The aim was to find the strain along [001] under uniaxial stress for which WB (I4_1/amd) has a density of 15.790 g/cm³, to a tolerance of 0.020 g/cm³. Calculations were carried out with PBEsol in VASP 6.6.1. Runs are available at -4.5, -3, -1.5 and 0 % and at no other settings.

At 0 %, the initial run gave a value of 15.723 g/cm³.

The next setting, -1.5 %, was selected on physical grounds: the value so far was too low, and stretching a crystal usually lowers its density. This run gave 15.826 g/cm³.

Although the target of 15.790 g/cm³ is bracketed by the results for -1.5 % and 0 %, two neighbouring settings, neither lies within the tolerance, so the search stops without a match. The closest result is 15.826 g/cm³, obtained with -1.5 %. Interpolating linearly, the target would be reached at roughly -1.0 %.